Selection among crystals that contain germanium of a crystal with a prescribed band gap

The aim is to identify, among 11 crystals that contain germanium, one with a band gap of 6.06 eV within 0.10 eV. The candidates are calculated one after the other with PBEsol+DMFT in w2dynamics. Prior to these calculations, the structures had been relaxed with HSE06. The DMFT results are for the paramagnetic state at 600 K.

The mean atomic mass of each candidate is already known and is listed in the table below.

| candidate | mean atomic mass (u) |
|---|---|
| TiGeO4 (I-4) | 30.7 |
| RuGe (P2_13) | 86.8 |
| Hf4PdPt3Ge4 (P-43m) | 141.3 |
| ZrNiGe (half-Heusler) | 74.2 |
| TiGeN2O (Cc) | 32.9 |
| NbCoGe (half-Heusler) | 74.8 |
| SrCoGe2O6 (C2/c) | 38.8 |
| TiGeP2O (Cc) | 39.7 |
| Zr4PdPt3Ge4 (P-43m) | 112.3 |
| TiPtGe (half-Heusler) | 105.2 |
| Ti4PdPt3Ge4 (P-43m) | 97.8 |

In earlier results for crystals that contain germanium, the band gap mostly falls as the mean atomic mass rises, a higher mean atomic mass going with a smaller band gap. This trend guides the selection.

The calculation is first performed for SrCoGe2O6, yielding a band gap of 3.01 eV. The value is too low. The next candidate is therefore TiGeO4, whose mean atomic mass is lower, at 30.7 u, and for which 6.04 eV is obtained. Since this value lies within the tolerance, the crystal is identified as the one that was sought, two runs having been made in all.